**Search among crystals that contain cadmium for a given formation energy**

Among 8 crystals that contain cadmium, one with a formation energy of -1.64 eV/atom, within 0.06 eV/atom, was sought by calculating candidates in sequence with GPAW 26.7.0 and PBEsol.

The following table gives the known mean atomic mass for every candidate.

<table>
<tr><th>candidate</th><th>mean atomic mass (u)</th></tr>
<tr><td>MgGaCd (I-4m2)</td><td>68.8</td></tr>
<tr><td>Mg3Cd5O8 (Pm)</td><td>47.7</td></tr>
<tr><td>GaCdCuS3 (Cm)</td><td>57.0</td></tr>
<tr><td>Li2CdGe2Sn (R3m)</td><td>65.0</td></tr>
<tr><td>Cd4GeS6 (Cc)</td><td>65.0</td></tr>
<tr><td>ZnCdHgTe3 (P3m1)</td><td>126.9</td></tr>
<tr><td>Cd2GeSnP4 (Aem2)</td><td>67.5</td></tr>
<tr><td>TiCdSO2 (P4/mmm)</td><td>44.9</td></tr>
</table>

For crystals that contain cadmium, earlier results indicate that the formation energy is mostly higher where the mean atomic mass is higher. I chose the candidates accordingly.

A first calculation for MgGaCd gave 0.15 eV/atom.

The value was too high. TiCdSO2 has a lower mean atomic mass (44.9 u) and gave -1.73 eV/atom.

From the last two results, a linear estimate pointed to a mean atomic mass of about 46.0 u. Among the remaining candidates, Mg3Cd5O8 was closest, with 47.7 u, and its result was -1.61 eV/atom.

With this result inside the tolerance, this crystal is the one sought, found after three runs.